A scan over the pressure to reach a wanted minimum direct gap for Ga2O3 (R-3c)

This search asks which pressure gives Ga2O3 (R-3c) a minimum direct gap of 2.821 eV, within 0.020 eV. The calculations are done with PBE in ABINIT 10.8.3. Runs can be done at 0, 1.5, 3 and 6 GPa, but not at any setting in between or beyond.

The first run, at 0 GPa, gives 2.673 eV. The first run used the setting at one end of the range, and its value came out too low. That leaves only settings on one side, so the next run uses 3 GPa. It gives 2.833 eV. That meets the target of 2.821 eV. The search is complete after two runs. Exactly 2.821 eV would correspond to about 2.77 GPa, interpolating between the runs.